## Which of the crystals that contain selenium has the effective hole mass we want

Take 11 crystals that contain selenium. We're looking for an effective hole mass of 0.272 mₑ, to within 0.030 mₑ. We compute one candidate at a time, with r2SCAN in VASP 6.6.1.

Earlier calculations gave the minimum direct gap for every candidate. The table lists them.

```
candidate,minimum direct gap (eV)
Zn3TeSe2 (P6_3mc),1.071
Zn3CdSeS3 (Amm2),1.601
Y2Se3 (Immm),2.242
Zn5PbSe6 (P3m1),1.348
CdPbSeS (P6_3mc),1.669
Mg4PbSe2S3 (I4mm),1.408
NaIn2CuTe2Se2 (C2),0.663
Zn5Se2S3 (I-4m2),2.245
CuBSeS (P-4),1.841
Ga2AgAsSe2 (I-4m2),0.330
MgSe (P6_3mc),3.345
```

Earlier results for crystals that contain selenium show a pattern. Those with a larger minimum direct gap mostly have a larger effective hole mass. We use that to pick the next candidate.

We start with Zn3CdSeS3. Its effective hole mass comes out at 0.403 mₑ. That's above the target. We go for a smaller minimum direct gap: Zn5PbSe6, with 1.348 eV. Result: 0.447 mₑ. With Zn5PbSe6 we drifted away from the target. So there's more to it than the minimum direct gap. Let's continue. Since the value is too high, the next candidate should have a smaller minimum direct gap. NaIn2CuTe2Se2 (0.663 eV) is chosen and gives 0.284 mₑ. Good. This is the crystal we wanted.